The goal was to identify which of 9 crystals of space group P-6m2 has a Fermi velocity of 4.813 ×10⁵ m/s to within 0.080 ×10⁵ m/s. For this purpose, the Fermi velocity was calculated with PW91 in SIESTA, one candidate after another. The geometries underlying these results were relaxed with PBE in a preceding step. For all candidates, the mean atomic mass is available in advance and is summarized below.

| candidate | mean atomic mass (u) |
|---|---|
| TiNbC2 | 41.2 |
| TiNbN2 | 42.2 |
| WMoN2 | 77.0 |
| ZrNbC2 | 52.0 |
| VMoN2 | 43.7 |
| TaMoN2 | 76.2 |
| NbCrC2 | 42.2 |
| HfNbC2 | 73.9 |
| MnMoN2 | 44.7 |

Since earlier results for crystals of space group P-6m2 show that a higher Fermi velocity is mostly found where the mean atomic mass is higher, the search was directed accordingly.

The initial calculation, for HfNbC2, gives 2.995 ×10⁵ m/s. This is below the target, so we turned to a crystal with a higher mean atomic mass, namely WMoN2 (77.0 u), which gives 6.128 ×10⁵ m/s. A straight line through the last two results puts the target at a mean atomic mass of about 75.7 u. Of those left, TaMoN2 comes nearest (76.2 u), and it gives 4.682 ×10⁵ m/s. The search does not yield a crystal with the desired properties. On the basis of the results already in hand and the rule that directed the choice of candidates, such a crystal would have a mean atomic mass from 76.2 u to 77.0 u, but none of the untried candidates lies in this range. The nearest approach to it came from TaMoN2, with 4.682 ×10⁵ m/s.